## Selecting a crystal from crystals of four elements by its band gap

Here 9 crystals of four elements are screened for a band gap of 5.034 eV, within 0.200 eV. The band gap of each candidate is computed separately with HSE06 in the unnamed plane-wave code. Each crystal structure had first been relaxed using PBE.

The mean atomic mass of each candidate is already known and listed below.

| candidate | mean atomic mass (u) |
|---|---|
| Cs4TaBiCl12 (R-3m) | 75 |
| TaPb2BiO6 (Amm2) | 90 |
| Si2GeSnO8 (C2) | 31 |
| Ba2TiSnO6 (Fm-3m) | 54 |
| La2HfCoO6 (Fm-3m) | 61 |
| Ba2NaRuO6 (Fm-3m) | 49 |
| Ba2TaGaO6 (P4/mmm) | 62 |
| GaIn2Sb2N (P3m1) | 93 |
| YGaIn2O6 (R3) | 48 |

The choice of candidates rests on earlier results for crystals of four elements. In these, the band gap is mostly smaller where the mean atomic mass is higher.

1. YGaIn2O6 is calculated first. The result is 3.495 eV.
2. Since the result is too low, Si2GeSnO8 is chosen next for its lower mean atomic mass of 31 u. It yields 5.157 eV.

This value is within the tolerance. The search thus ends after two runs with this crystal.